The question here is at which share of W replaced by Zr the lattice parameter c of WMo2 (CdI2 type) reaches 2.738 Å, within 0.001 Å. We'll answer it with r2SCAN calculations in VASP. We can only run it at 0, 11.11, 16.67 and 25 %, so those are the settings to pick from.

Starting at 25 %, we get 2.764 Å. Here the first run already used the outermost setting and landed too high. With only one side left to try, we take 16.67 %, and the result is 2.756 Å. The last step went the right way but not far enough, so we go further, to 11.11 %. That gives 2.750 Å. We're getting closer, but we need to go further. At 0 % we get 2.738 Å. This result meets the target within the tolerance, and with four runs made, we're finished.